The aim is to find the biaxial strain in the (0001) plane at which BN (P6_3/mmc) has a minimum direct gap of 3.49 eV to within 0.02 eV, using LDA in FLEUR MaX-R8.1. Before the calculations, the structures were relaxed using rev-vdW-DF2. We can carry out calculations at -3, -1.5, 0, +1.5 and +3 %, and at no other settings.

Starting at −3 %, we obtain 3.62 eV.

Starting from an extreme setting gave a value above the target. That leaves only the settings on one side, and −1.5 % comes next, at 3.50 eV.

That falls within the tolerance, which ends the search after two runs.